### Biaxial strain in the (11-20) plane and the minimum direct gap of LaLuAl2O6 (P-3m1)

The question addressed here is at which biaxial strain in the (11-20) plane the minimum direct gap of LaLuAl2O6 (P-3m1) comes to 4.674 eV within 0.008 eV. Calculations with mBJ in VASP provide the answer. The calculations start from structures that had already been relaxed with r2SCAN. Calculations are available only at the settings 0, +0.75, +1.5 and +2.25 %.

The search begins at 0 %, where the result is 4.781 eV. The value from the first run, made at the end of the available range, is too high. The search accordingly moves to the settings that remain on one side, beginning with +1.5 %, which gives 4.676 eV. The target of 4.674 eV is thereby met within the tolerance, and the search ends after two runs.